At which pressure does the minimum direct gap of KH (rock salt) come to 3.096 eV, within 0.005 eV? PBEsol+D3(BJ) calculations in PySCF were used to find out. Before these calculations, all structures were relaxed with PBEsol. Runs were restricted to 0, 1.5, 3 and 6 GPa.

The first run, at 3 GPa, gave 3.068 eV. The first value was below the target. A probe at 1.5 GPa was made next and yielded 3.098 eV.

This was within the tolerance, and the search ended after two runs. Interpolation between the runs placed the exact value of 3.096 eV at about 1.60 GPa.